Finding the thickness of a film with (100) faces that gives NbAs2 (C2/m) a target surface energy

At which thickness of a film with (100) faces does the surface energy of NbAs2 (C2/m) reach 1.376 J/m², within 0.020 J/m²? We answer this with PBE calculations in GPAW. The choice of setting is limited to 4.1, 8.2, 12.3 and 16.4 Å.

First run: 12.3 Å, giving 1.421 J/m². The value is above the target. To find the direction, we run at 16.4 Å and get 1.433 J/m². We reverse direction and run at 4.1 Å. The result is 1.010 J/m². The target lies between the results at 4.1 Å and 12.3 Å. The next run is at 8.2 Å, between the two. It gives 1.379 J/m². That is close enough to 1.376 J/m². No further runs are needed.